Calculations with MACE-MPA-0 in MACE are used to search 11 crystals that contain indium for a mean nearest-neighbour distance of 2.1408 Å, within 0.0300 Å. One candidate is calculated at a time.

The mean atomic masses of the candidates are known beforehand and are tabulated below.

| candidate | structure | mean atomic mass (u) |
|---|---|---|
| Sc5InN6 | C2/m | 35 |
| GaIn2As2P | P3m1 | 80 |
| In3Sb | Pmm2 | 117 |
| V2InN | P6_3/mmc | 58 |
| Y3InN | Pm-3m | 79 |
| Al2In2AsP3 | Pmm2 | 56 |
| Al2InAs3 | Cm | 66 |
| AlInO3 | R3m | 38 |
| In4SbAsP2 | Cm | 90 |
| YInPdO4 | I4mm | 53 |
| In4Au4SnSb3 | Amm2 | 144 |

Among crystals that contain indium, a higher mean atomic mass has in earlier results mostly gone with a larger mean nearest-neighbour distance. The choice of candidates is guided accordingly. A first calculation, for Y3InN, gives 2.6187 Å. With the result too high, a candidate with a lower mean atomic mass is selected, namely AlInO3 at 38 u. It yields 1.9536 Å. Using a linear estimate from the last two results, the target corresponds to a mean atomic mass of about 50 u. YInPdO4 is closest with 53 u, and its calculation yields 2.1459 Å. This crystal matches the target of 2.1408 Å within the tolerance. The search ends after three runs.